Target: a volume per atom of 29.39 Å³, within 0.40 Å³. Candidates: 11 crystals that contain tellurium. Each is calculated in turn with r2SCAN+rVV10, using the unnamed code.

For all candidates, the mean atomic mass is already available:

```
candidate           mean atomic mass (u)
WTe2 (P6_3/mmc)                   146.35
SnPb2Te2Se (P-3m1)                144.55
TaCoTe2Se2 (P-6m2)                108.84
Be4Te3O (P-43m)                    54.36
InTe (I4/mmm)                     121.21
SnBiSbTe4 (R-3m)                  137.12
HfTiTe2Se2 (P3m1)                 106.58
ZnCd2Hg3Te3S3 (Cm)                114.25
CdTe (rock salt)                  120.00
HgZnTe2 (I-42d)                   130.29
Mg5ZnTe6 (P-31m)                   79.38
```

For crystals that contain tellurium, a higher mean atomic mass has mostly gone with a larger volume per atom in earlier results, and the choice follows this. SnBiSbTe4 is calculated first and gives 33.36 Å³. The result is above the target. A lower mean atomic mass is needed, so ZnCd2Hg3Te3S3 (114.25 u) comes next and gives 28.78 Å³. A straight line through the last two results puts the target at a mean atomic mass of about 117.30 u. Of those left, CdTe (120.00 u) is nearest and gives 27.62 Å³. CdTe does not follow the guide, as its result moved away from the target. So more than mean atomic mass matters, and the search continues. To raise the result, the next crystal has a higher mean atomic mass: HgZnTe2, 130.29 u, giving 31.16 Å³. A linear estimate puts the target at a mean atomic mass of about 125.14 u. InTe, at 121.21 u, is the nearest remaining candidate and gives 29.54 Å³. That is the crystal we were looking for, found after five runs.